# The maximum zone-centre phonon frequency without LO shift of crystals of three elements: a search for a given value

The question was which of 12 crystals of three elements had a maximum zone-centre phonon frequency without LO shift of 486 cm⁻¹, within 30 cm⁻¹. The maximum zone-centre phonon frequency without LO shift was calculated for one candidate at a time with PBEsol in the unnamed plane-wave code. Earlier calculations had provided the volume per atom for every candidate. These values are given in the following table.

| candidate | structure | volume per atom (Å³) |
|---|---|---|
| La2CdCu | P4/mmm | 25.7 |
| TiAlCu2 | P4mm | 13.4 |
| BaCu2O2 | I4_1/amd | 16.0 |
| WTeO6 | R-3 | 12.3 |
| ScCuS2 | I-42d | 20.2 |
| InCuAg | half-Heusler | 18.6 |
| Ca2VN3 | C2/c | 13.7 |
| MnCo2Ge | Heusler | 11.3 |
| InAg2Sn | P4/mmm | 20.4 |
| Ni5AuSn6 | R-3 | 17.6 |
| Ni2PBr | P-4m2 | 16.7 |
| CdPbAs2 | I-42d | 29.5 |

In selecting candidates, I relied on the trend found earlier for crystals of three elements: those with a larger volume per atom mostly showed a lower maximum zone-centre phonon frequency without LO shift. First, ScCuS2 was calculated, with a result of 366 cm⁻¹. This was too low, so a crystal with a smaller volume per atom was tried next: Ni5AuSn6, with a volume per atom of 17.6 Å³. It gave 258 cm⁻¹. The result for Ni5AuSn6 moved away from the target, against the rule of thumb, which showed that the volume per atom was not all that mattered. The search was continued. As the result lay below the target, Ca2VN3 was taken next for its smaller volume per atom of 13.7 Å³, and it gave 933 cm⁻¹. A straight line through the last two results placed the target at a volume per atom of about 16.3 Å³. Of the remaining candidates, BaCu2O2 came nearest, with 16.0 Å³, and gave 610 cm⁻¹. From the last two results, a straight line suggested a volume per atom of about 16.9 Å³. Among those left, Ni2PBr was nearest at 16.7 Å³, and its result was 469 cm⁻¹. This crystal therefore matched the target of 486 cm⁻¹, and the search was complete after five runs.